In this example we ask at which biaxial strain in the (0001) plane the mean nearest-neighbour distance of Co2NiRu2Si10 (R3m) reaches 2.3349 Å, within 0.0004 Å. We answer the question with calculations using CHGNet 0.3.0 in the chgnet package. In the present case, a calculation can be run at 0, +1, +2 and +3 % only.

At 0 %, the calculated value is 2.3359 Å. Since the first run sat at the edge of the available settings and its value was too high, the remaining settings all lie on one side. Of these, +1 % is tried next and gives 2.3347 Å. This lies within the tolerance, and we stop the search at this point.